**Setting share of Cd replaced by Zn for a target lattice parameter a in CdSe (zinc blende)**

The question is at which share of Cd replaced by Zn the lattice parameter a of CdSe (zinc blende) reaches 5.840 Å, within 0.020 Å. Calculations with PBE in VASP answer it. Only the settings 0, 25, 50, 75 and 100 % are available for runs.

At 100 % the result is 5.736 Å. The first setting tried was the outermost one available. The value it produced was too low. Only one direction is left open. The next run uses 50 % and returns 5.968 Å.

By a linear estimate, the target lies near 78 %. The next run uses 75 %, which is nearest. It gives 5.853 Å. This value counts as a match for the target of 5.840 Å. The search ends here.